The density of crystals that contain hydrogen and the search for a target value

The task is to find, among 14 crystals that contain hydrogen, a crystal with a density of 4.24 g/cm³ within 0.30 g/cm³. We calculate one candidate after another with PBE+D3, using SIESTA 5.4.2. Before the search, we collect the known mean atomic mass of every candidate in a table.

```
candidate,structure,mean atomic mass (u)
Ba2H3Se6N,P-62m,64
AuBiH2F2,R3m,74
LiH2N,Pccn,6
LiH2N,P-42_1m,6
KMgH3,cubic perovskite,13
RbNaHI,P4mm,59
RbNaH2O2,Pm,24
LiH2N,Fddd,6
LiH2N,I-4,6
BaSrH3NO6,P-6,28
LuAuH2F2,R3m,69
Li4HN,I4_1/a,7
MgH2O2,P-3m1,12
SrGaSnH,P3m1,69
```

Earlier results for crystals that contain hydrogen show that those with a higher mean atomic mass mostly have a higher density. I use this to guide the choice. For the first candidate, AuBiH2F2, we obtain 8.21 g/cm³. This is above the target, so we pick a crystal with a lower mean atomic mass next: BaSrH3NO6, with a mean atomic mass of 28 u. It gives 3.80 g/cm³. Since the last value is too low, the next candidate is Ba2H3Se6N, with a higher mean atomic mass of 64 u. We obtain 4.39 g/cm³. The result falls within the tolerance, so this is the crystal the search is after.